# Which biaxial strain in its plane gives GeSe (single layer) the wanted film height

The question is at which biaxial strain in its plane the film height of GeSe (single layer) reaches 2.60 Å, within 0.01 Å. I answered it with PBEsol calculations in GPAW. We can only run the calculations at -2, -1, 0, +1 and +2 %.

Starting at 0 % gives 2.65 Å. This is above the target, and the direction is not yet known. A second run at -2 % gives 2.69 Å. From a straight line through the last two points, the target falls at about +2.5 %. At +2 %, the nearest setting, the result is 2.61 Å. That is within the tolerance of the target, so the search ends here.